At which share of Mg replaced by Cd does the band gap of MgZnSeS (P3m1) reach 1.93 eV, within 0.06 eV? Calculations with r2SCAN+rVV10 in the unnamed code answer this. We can run at 0, 33.3, 66.7 and 100 %. No other settings are possible.

First run: at 100 %, the value is 1.12 eV. The first run sat at the edge of the available settings. Its value came out too low. All remaining candidates lie on one side, and 33.3 % is next. It yields 1.94 eV. This is within the tolerance of the target, 1.93 eV. The search ends here, after two runs. Interpolated, the point where the value equals 1.93 eV lies near 34.1 %.